Suppose we need the mean nearest-neighbour distance of BiSCl (Pnma) to be 2.749 Å, within 0.004 Å. Calculations with r2SCAN+D3(BJ) in VASP tell us which share of Cl replaced by I achieves this. Calculations are available only at the following settings: 0, 25, 50, 75 and 100 %.

The first run, at 25 %, gives 2.727 Å. The value is too low, and the direction to move is not yet known, so a second run follows at 0 %. It yields 2.712 Å. Following a straight line through the previous two results leads to about 62 %, so the next run is at 50 %. It gives 2.747 Å. Since this agrees with 2.749 Å within the tolerance, the search is complete after three runs.